## Finding the share of Sn replaced by Bi at which SnSe (rock salt) reaches a wanted lattice parameter a

Using CP2K 2026.2 with PBEsol, we search for the share of Sn replaced by Bi at which the lattice parameter a of SnSe (rock salt) equals 6.07 Å, allowing 0.01 Å. Runs can be performed at 0, 6.25, 12.5 and 25 %, but not at any intermediate setting.

Starting at 0 %, we obtain 6.03 Å.

Our first choice was an extreme setting, and its result was too low. All remaining candidates therefore lie on one side, and 6.25 % comes next, with a result of 6.04 Å.

Drawing a straight line through the latest two points puts the target near 25.0 %. At 25 %, the closest setting, the result is 6.07 Å.

This matches the target of 6.07 Å within the tolerance, so the search ends.